This search looks for the pressure that brings the mean nearest-neighbour distance of Pt8Bi2Te (P4/mmm) to 2.769 Å within 0.001 Å, using UPET with PET-OMAD-S. You can choose from 0, 1.5, 3 and 4.5 GPa. Other settings cannot be run.

To begin, we calculate at 0 GPa. The result is 2.782 Å. The current result is too high. It is known that pressure usually brings the atoms closer together, so the search continues with 3 GPa. This gives 2.770 Å. That is close enough to 2.769 Å, and the search ends after two runs.